This search goes through 13 crystals that contain scandium to find one with an elastic constant C33 of 311 GPa within 10 GPa. The calculations use PET-OMat-S in UPET, one crystal at a time.

The table below gives the mean nearest-neighbour distance of the candidates, as obtained in earlier calculations.

\begin{tabular}{lr}
\hline
candidate & mean nearest-neighbour distance (Å) \\
\hline
Sc2AlIn2N5 (R3m) & 2.23 \\
ScInCu (P6\_3/mmc) & 2.78 \\
Y3Sc3InN7 (R3m) & 2.34 \\
ScZrInC (P-6m2) & 2.53 \\
ScAlN2 (R-3m) & 2.13 \\
Y2ScInN4 (R-3m) & 2.37 \\
Y2Sc4GaN7 (R3m) & 2.29 \\
ScMnCoMo (P4mm) & 2.59 \\
ScAl2InN4 (P3m1) & 1.97 \\
Sc2Al2Sn (P4/mbm) & 2.74 \\
Sc4Ga2PtIr (R-3m) & 2.85 \\
YSc2Al2N5 (R3m) & 2.19 \\
LaScO3 (P-6m2) & 2.23 \\
\hline
\end{tabular}

Earlier results for crystals that contain scandium show that those with a larger mean nearest-neighbour distance mostly have a lower elastic constant C33. This guides the choice of the next candidate.

1. Starting with ScZrInC, we obtain an elastic constant C33 of 138 GPa.
2. This is too low, so a crystal with a smaller mean nearest-neighbour distance is next: ScAlN2, whose mean nearest-neighbour distance is 2.13 Å. It gives 468 GPa.
3. Following a straight line through the last two results, the target should lie near a mean nearest-neighbour distance of 2.32 Å. The closest remaining candidate, Y3Sc3InN7 at 2.34 Å, gives 335 GPa.
4. From a linear estimate through the last two results, the target lies near a mean nearest-neighbour distance of 2.38 Å. The closest remaining candidate is Y2ScInN4, at 2.37 Å, which gives 312 GPa.

After four runs, Y2ScInN4 gives 312 GPa and satisfies the target of 311 GPa.